The task is to find, among 14 crystals that contain germanium, a crystal whose band gap is 2.5 eV within 0.1 eV. The calculations use PBE+D3(BJ) in SIESTA 5.4.2. They are done one candidate at a time. The mean nearest-neighbour distance of every candidate is known from earlier calculations. Here they are.

```
candidate  structure  mean nearest-neighbour distance (Å)
Mg6SiGeSn       Imm2                                2.760
Si8Ge3C3          Cm                                2.092
Mg2SiGeO6         R3                                1.866
Mg3GeO4         Cmmm                                2.151
GeSeS           P3m1                                2.510
ZnGeAs2        I-42d                                2.471
GeO2          P3_221                                1.790
ZnCdGeO4        Pmma                                1.974
CsGeBr2Cl         Cm                                2.851
NaAgGeS3        P2_1                                2.357
Mg6SiGe2        Immm                                2.735
ZnGeN2          R-3m                                2.095
MgGeO3           R32                                1.955
MgGeN2          R-3m                                2.100
```

Earlier results for crystals that contain germanium show a trend. Those with a larger mean nearest-neighbour distance mostly have a smaller band gap. We use this to guide the choice.

The first candidate is Mg6SiGe2. Its band gap comes out as 0.4 eV. Too low. The next choice is Mg3GeO4, whose mean nearest-neighbour distance is smaller, at 2.151 Å. Its result is 1.8 eV. The linear estimate from the last two results is a mean nearest-neighbour distance of about 1.859 Å. Among the remaining candidates, Mg2SiGeO6 is nearest, with 1.866 Å. The result is 4.2 eV. Drawing a straight line through the last two results gives about 2.068 Å for the mean nearest-neighbour distance. Of those left, Si8Ge3C3 (2.092 Å) is nearest: 0.0 eV. Linear estimate from the last two results: mean nearest-neighbour distance about 1.957 Å. Closest remaining candidate MgGeO3 (1.955 Å) gives 2.6 eV. The target was 2.5 eV. This crystal meets it, so the search stops here.